**Picking out one of the crystals of space group Pmm2 that contain bromine by its volume per atom**

Our goal is a volume per atom of 33.9 Å³, within 0.7 Å³, among 11 crystals of space group Pmm2 that contain bromine. We compute the volume per atom of one candidate after another with PBE+D3(BJ) in VASP.

Below we list the mean atomic mass of the candidates, known beforehand.

```
candidate	mean atomic mass (u)
LaNbBr2N2	69.9
Ti2BrN2F	37.1
ZrTiBr2N2	54.5
CdHg3I3Br5	124.5
CdHg3I5Br3	132.4
Al2Se2BrCl	54.5
CdHg3I2Br6	120.6
ZrMoPBr	74.5
MgZnI2Br2	83.9
ScNbBr2N2	54.3
CdHg3Br8	112.8
```

Among crystals of space group Pmm2 that contain bromine, a higher mean atomic mass mostly goes with a larger volume per atom, according to earlier results. This guides our next pick.

We start with CdHg3I3Br5, whose volume per atom comes out at 35.9 Å³. The value is too high. Next comes CdHg3Br8, whose mean atomic mass of 112.8 u is lower, and it gives 33.2 Å³. This crystal meets the requirement, and we end the search.